Calculations with HSE06@PBE in GPAW 26.7.0 are used to find the strain along [0001] under uniaxial stress at which Al2O3 (R3m) has a band gap of 5.954 eV. A deviation of up to 0.008 eV is accepted. Relaxation of the structures was done earlier, using PBEsol. The available settings are -2.4, -1.2, 0, +1.2 and +2.4 %, and no others can be run.

The first setting is 0 %, and it gives 5.999 eV.

This is above the target, and one run cannot tell which way to move. A second run at +2.4 % gives 5.930 eV.

A straight line through the last two points crosses the target at about +1.6 %. Of the available settings, +1.2 % is nearest. It gives 5.971 eV.

No available setting meets the target. The neighbouring settings +1.2 % and +2.4 % give results on either side of 5.954 eV, but both miss the tolerance. Closest is +1.2 %, at 5.971 eV. Linear interpolation puts the target at about +1.7 %.